### Picking out one of the crystals that contain nitrogen by its density

Using the unnamed code with r2SCAN, I went through 13 crystals that contain nitrogen one at a time to find one with a density of 4.87 g/cm³, within 0.20 g/cm³. Here is the known mean atomic mass for every candidate:

| candidate | mean atomic mass (u) |
|---|---|
| Hf3Mo3C2N4 (P-3m1) | 75 |
| Y2ScGaN4 (R3m) | 44 |
| In8PN7 (Cm) | 65 |
| Nb3CN2 (C2/m) | 53 |
| Zr3TiN4 (Pm-3m) | 47 |
| TiAlN2 (P4/mmm) | 26 |
| HfNbCN (P2/m) | 74 |
| Hf2ZnIN3 (P4/mmm) | 84 |
| AlIn4Sb3N2 (R3m) | 88 |
| TaW2N3 (P-62m) | 98 |
| Y2Sc3N5 (Immm) | 38 |
| ZrTi2N2O (I4mm) | 38 |
| YIn2N3 (P-3m1) | 60 |

Earlier results for crystals that contain nitrogen show that those with a higher mean atomic mass mostly have a higher density as well. That guides which candidate to try. First candidate: In8PN7. Its density comes out at 6.52 g/cm³. Too high. Going to a lower mean atomic mass, I picked Nb3CN2 (53 u), which gives 8.06 g/cm³. Against the rule of thumb, Nb3CN2 moved away from the target. Mean atomic mass is a guide, not the whole story. As the result is too high, TiAlN2 is chosen next, its mean atomic mass of 26 u being lower. It produces 4.74 g/cm³. That matches the target of 4.87 g/cm³, and the search is done after three runs.